# Solving for the share of Ba replaced by Sr at which BaSnO3 (cubic perovskite) reaches a target volume per atom

The target is a volume per atom of 13.91 Å³ for BaSnO3 (cubic perovskite), within 0.04 Å³. The setting to vary is the share of Ba replaced by Sr. Each run uses MACE-MPA-0 in MACE. The available settings are 0, 33.3, 66.7 and 100 %. No others can be used.

At 33.3 %, the first run yields 14.39 Å³. The result exceeds the target. We need a second point to see the trend. At 66.7 %, the value is 14.14 Å³.

From the last two runs, a straight line gives about 97 %. We take 100 %, the nearest setting. It returns 13.88 Å³. This matches the target of 13.91 Å³ within the tolerance. The search ends after three runs.